## Which biaxial strain in the plane normal to [001] gives HgTe (zinc blende) the wanted volume per atom

This search looks for the biaxial strain in the plane normal to [001] at which the volume per atom of HgTe (zinc blende) comes to 35.15 Å³, within 0.04 Å³, using r2SCAN in the unnamed plane-wave code. The search is limited to the settings -3, -2.5, -2, -1.5, -1, -0.5 and 0 %.

The first run, at 0 %, gives 35.49 Å³.
The value so far is too high. Since stretching a crystal usually gives it more volume, the search moves to -1.5 %, which gives 35.14 Å³.
The result matches the target of 35.15 Å³ within the tolerance, and the search stops after two runs.